For SiC (rock salt), we look for the thickness of a film with (001) faces that gives a surface energy of 1.809 J/m² within 0.006 J/m². Each run is a calculation with LDA in GPAW. The setup permits calculations at 4.1, 8.1, 12.2 and 16.2 Å, and no other values can be chosen.

The run at 8.1 Å serves as a starting point and gives 1.736 J/m².

This lies below the target. A second run at 16.2 Å is needed to establish the direction, and it gives 1.696 J/m².

The value has moved the wrong way. Going to the other side, the run at 4.1 Å gives 1.808 J/m².

With this value the target of 1.809 J/m² is met within the tolerance, and the search is finished.